Calculations with PBE in VASP 6.6.1 determine at which biaxial strain in the (0001) plane the in-plane stress of La3AgGeS7 (P6_3) reaches 0.90 GPa within 0.20 GPa. The accessible settings are limited to -2, -1, +1 and +2 %.

At -2 %, the first run yields -1.77 GPa. Because more stretching needs more tensile stress, a value that is too low calls for -1 %. This gives -0.93 GPa. A linear estimate from the last two runs puts the target at about +1.2 %. The nearest setting available is +1 %, which gives 0.95 GPa. This is within tolerance of the target, and the search ends.